**Search of films with (100) faces for a crystal of given ionisation energy**

I search 14 films with (100) faces for an ionisation energy of 6.61 eV ± 0.20 eV, calculating one candidate after another with rSCAN in VASP. Before these calculations, all structures were relaxed with r2SCAN.

I start from the band gaps of the candidates, which earlier calculations provide:

```
candidate         crystal structure    film  band gap (eV)
GeO2(100)                    rutile  11.1 Å          2.761
Al2PN(100)                    P-4m2  16.0 Å          1.004
TiGeO4(100)                 P-42_1m   9.1 Å          2.467
Mg5Te3Se2(100)                 C2/m  18.3 Å          1.619
GaB2N3(100)                    Imm2   5.4 Å          2.707
Pb4Te3S(100)                   C2/m  21.8 Å          1.036
Ga5As3P2(100)                  Imm2   7.9 Å          1.375
Zn3TeSeS(100)                  Imm2   8.1 Å          1.976
Al2Ga3Sb4As(100)               Imm2   8.6 Å          0.732
BSbO4(100)                      I-4   4.8 Å          3.880
HfO2(100)                    Pca2_1   5.2 Å          4.581
HfSnO4(100)                    Cmmm  13.4 Å          1.921
SrAgSF(100)                  P4/nmm   8.1 Å          1.247
BaCdAsF(100)                 P4/nmm   8.8 Å          1.208
```

Earlier results for films with (100) faces show that those with a larger band gap mostly have a higher ionisation energy. I use this to guide the choice.

I start with Ga5As3P2(100), which gives 5.41 eV.

The result is below the target. Next is Zn3TeSeS(100), whose band gap is larger at 1.976 eV. It gives 5.60 eV.

Since the value falls short, I move to a larger band gap and choose GaB2N3(100) (2.707 eV). The result is 6.10 eV.

Drawing a straight line through the last two points, I expect the target at a band gap of roughly 3.453 eV. I pick BSbO4(100) (3.880 eV) and get 6.62 eV.

This crystal meets the target, which ends the search after four runs.